# Ta2NbN3 (R32): adjusting biaxial strain in the (10-10) plane to obtain a required strain normal to the plane

For Ta2NbN3 (R32), the question is which biaxial strain in the (10-10) plane yields a strain normal to the plane of -0.9 %, within 0.1 %. The answer is sought through LDA calculations performed with the unnamed code. Results can be obtained at -1.6, -0.8, +0.8 and +1.6 %. Intermediate or additional settings are not available.

The run at +0.8 % returns -0.5 %.

At this stage the result is too high. It is known that a crystal that is stretched in a plane usually gets thinner across it. The search therefore moves to +1.6 %, where the value is -0.9 %.

With this result inside the tolerance, the search stops.